## Finding the strain along [100] under uniaxial stress at which GaAlAs2 (Cm) reaches a chosen volume per atom

Calculations with PBEsol in GPAW 26.7.0 are used to find out which strain along [100] under uniaxial stress brings the volume per atom of GaAlAs2 (Cm) to 23.104 Å³, to within 0.020 Å³. Calculations can only be carried out at the following settings: -1.6, -0.8, 0, +0.8 and +1.6 %.

The value at 0 %, the first setting tried, is 22.999 Å³. The current result is too low. From physics it is known that stretching a crystal usually gives it more volume. Following this, the next run used +0.8 % and gave 23.103 Å³. This result is close enough to the target of 23.104 Å³, and the search stops after two runs.